HfTi3O8 (P-4m2): the biaxial strain in the (100) plane required for a prescribed volume per atom

For HfTi3O8 (P-4m2), we searched for the biaxial strain in the (100) plane yielding a volume per atom of 12.269 Å³ within 0.010 Å³, with each run calculated at the SevenNet-0+D3(BJ) level in SevenNet. Runs can be carried out only at -1, -0.5, 0, +0.5 and +1 %, with no intermediate settings.

The first run, at 0 %, gives 12.162 Å³. So far the value is too low. It is known that stretching a crystal usually gives it more volume, and the search therefore continues with +1 %, for which we obtain 12.300 Å³.

Since the target falls between the values at 0 % and +1 %, we chose +0.5 %, which lies in between, and obtained 12.231 Å³. The search ends without a setting inside the tolerance. The neighbouring settings +0.5 % and +1 % give results on either side of 12.269 Å³, and of these, +1 % is the closer, with 12.300 Å³. Linear interpolation between the two gives about +0.78 % for the target.